**Protocol: the share of Al replaced by Ag needed for a target density of Al (fcc)**

Using UPET 0.3.1 with PET-OMAD-S, I determine at which share of Al replaced by Ag the density of Al (fcc) is 7.00 g/cm³, to within 0.40 g/cm³. My calculations are restricted to the settings 0, 25, 50, 75 and 100 %, so I cannot evaluate any value in between.

My first calculation is at 100 %, with a result of 10.79 g/cm³. 50 % is my second choice: the first run sat at one end of the available settings and returned a value that was too high, so the remaining options all lie on one side. The run with 50 % gives 6.95 g/cm³. This is within the tolerance, so I stop here. Interpolating the results, exactly 7.00 g/cm³ corresponds to about 50.7 %.